The aim is to find, among 8 crystals that contain lead, one whose elastic constant C11 comes to 92 GPa, within 6 GPa. I ran vdW-DF-C09 in SIESTA for one candidate at a time.

The table below lists the mean nearest-neighbour distance of each candidate, taken from earlier calculations.

```
candidate         structure  mean nearest-neighbour distance (Å)
CdPbSeS                 R3m                               2.8272
Ag2PbS2               P-3m1                               2.6935
SnPbO2               P4/nmm                               2.2925
AgPb              CsCl type                               3.1086
HfTiPb2O6            P4/mmm                               2.1404
Sr2PbO4              I4/mmm                               2.2045
PdPb2                I4/mmm                               2.9656
BaPbO3     cubic perovskite                               2.3428
```

In my earlier results for crystals that contain lead, those with a larger mean nearest-neighbour distance mostly have a lower elastic constant C11. I used this to guide the choice, but only within crystals that contain lead.

First I calculated AgPb and got 76 GPa. Since the result was too low, the next candidate needed a smaller mean nearest-neighbour distance. I chose CdPbSeS, with 2.8272 Å, and got 87 GPa. Since this result is within the tolerance, I stopped here. This is the crystal the search was for.